This search looks for the biaxial strain in the (0001) plane that brings the volume per atom of Ti3Ga (P6_3/mmc) to 16.486 Å³, to within 0.030 Å³, using r2SCAN in the unnamed code. Because runs can only be performed at -1.5, -0.75, 0, +0.75 and +1.5 %, the question comes down to choosing among these settings.

The first run, at 0 %, gives 16.154 Å³. It is known that stretching a crystal usually gives it more volume. Since the value found so far is too low, the search shifts accordingly to +0.75 %, where the result is 16.325 Å³. A linear estimate from the last two runs points to roughly +1.46 %, so the next run uses the nearest available setting, +1.5 %, and yields 16.487 Å³. This result is close enough to the target of 16.486 Å³, and the search stops.